## Picking a crystal from crystals that contain nickel to match a set Fermi velocity

Here I look among 12 crystals that contain nickel for one with a Fermi velocity of 7.1 ×10⁵ m/s within 0.2 ×10⁵ m/s, calculating each candidate in turn with r2SCAN in VASP 6.6.1.

The table below shows the volume per atom for every candidate, taken from earlier calculations.

```
candidate,structure,volume per atom (Å³)
NiCu,C2/m,10.901
MgZnNi2,Heusler,12.415
Li2InNi,F-43m,14.578
NiSn,NiAs type,17.031
NbAlNiRu,P4mm,13.916
Ni2CN,P4/mmm,8.255
NiMo3,Cu3Au type,14.327
NiSb,rock salt,17.795
AlNi2Au,F-43m,12.923
NiCu2,Immm,11.067
CoNi,CsCl type,10.971
NiMo2,I4/mmm,14.179
```

I choose using a trend from earlier results for crystals that contain nickel: where the volume per atom is larger, the Fermi velocity is mostly higher as well.

For NbAlNiRu, my first candidate, I obtain 3.4 ×10⁵ m/s.

Since that falls short, I pick NiSb, with the larger volume per atom of 17.795 Å³. Its result is 9.2 ×10⁵ m/s.

The straight line through the last two results crosses the target at a volume per atom of about 16.391 Å³. I therefore calculate NiSn (17.031 Å³), which gives 7.2 ×10⁵ m/s.

This is the crystal I was looking for, found after three runs.